The task is to find which of 13 crystals of space group Pm-3m that contain selenium has a longitudinal speed of sound of 4.740 km/s, within 0.050 km/s. The longitudinal speed of sound is calculated for one candidate at a time with PET-MAD-S 1.6 in UPET. The table below gives the known mean atomic mass of every candidate.

```
candidate  mean atomic mass (u)
Ca4TeSe3                     66
Sn4TeSe3                    105
Sn3PbSe4                    110
Lu4SeS3                     109
Sr3GeSe4                     81
GePb3Se4                    126
Ca3GeSe4                     64
Ca3SnSe4                     69
Ba3GeSe4                    100
Lu4Se3S                     121
In4SeS3                      79
Ca4Te3Se                     78
CaSn3Se4                     89
```

Earlier results for crystals of space group Pm-3m that contain selenium show that those with a higher mean atomic mass mostly have a lower longitudinal speed of sound. This guides the choice of candidates.

1. For the first candidate, Ca3GeSe4, the longitudinal speed of sound comes out as 4.819 km/s.
2. As the result lies above the target, Ca4TeSe3 is chosen next for its higher mean atomic mass of 66 u. It yields 4.839 km/s.
3. The value for Ca4TeSe3 runs counter to the rule of thumb and moves away from the target. Factors other than the mean atomic mass evidently contribute, and further candidates are examined. Since the value exceeds the target, the search moves to a higher mean atomic mass and takes Ca3SnSe4 (69 u). Its result is 4.730 km/s.

The result agrees with the target of 4.740 km/s within the tolerance, and this crystal is therefore the one that was sought.